Among 14 crystals that contain sodium, we look for one with a band gap of 6.26 eV, to within 0.20 eV. Candidates are calculated one after another with r2SCAN in VASP 6.6.1. Before these calculations, the structures were relaxed with PBE.

For each candidate, the mean atomic mass is already available:

```
candidate  structure  mean atomic mass (u)
Na3Li2Cl5       C2/m                  26.0
Na5Au3O4      I4/mmm                  64.2
Na2ReSe4       P-62m                  78.3
Na2PdAs2        Cmcm                  60.4
K2NaScF6       Fm-3m                  26.0
Na2LiBiO4      P-6m2                  40.7
Na2SeO         P-6m2                  35.2
K2NaNb3S9       P3m1                  44.6
Na4SnS4      P-42_1c                  37.7
RbNa2BO3        Pmmn                  27.2
NaCuCl2         P3m1                  39.4
NaCrO2          C2/m                  26.7
Na5In3O4        Cmmm                  43.6
NaFeAs        P4/nmm                  51.3
```

For crystals that contain sodium, earlier results indicate that the band gap is mostly smaller where the mean atomic mass is higher. The choice of candidates follows this trend.

The first candidate is Na2SeO. Its band gap comes out at 0.66 eV.

Since the value is below the target, we move to a lower mean atomic mass and take Na3Li2Cl5, whose mean atomic mass is 26.0 u. The result is 6.12 eV.

This crystal meets the target 6.26 eV within the tolerance, so it is the one sought. The search ends after two runs.